The question for ScTaGe4 (F222) is at which share of Ge replaced by Pb its density of states near the Fermi level reaches 0.506 states/eV per atom, within 0.010 states/eV per atom. We are answering it with r2SCAN calculations in VASP. The crystal structures were relaxed beforehand with PBE. Runs are only possible at 0, 25, 50, 75 and 100 %.

First up is the run at 50 %, which gives 0.433 states/eV per atom. Since the value is too low and one run can't show the direction, we checked 0 % as well, which gives 0.336 states/eV per atom. That step went the wrong way, so we crossed to the other side, at 100 %. It gives 0.534 states/eV per atom. Following a straight line through the last two runs, the target should be near 86 %. At 75 %, the nearest setting available, we get 0.500 states/eV per atom. That result falls inside the tolerance, which completes the search.

For reference, the full set of runs follows in the order they were carried out.

| share replaced (%) | DOS within 0.4 eV of the Fermi level (states/eV per atom) |
|---|---|
| 50 | 0.433 |
| 0 | 0.336 |
| 100 | 0.534 |
| 75 | 0.500 |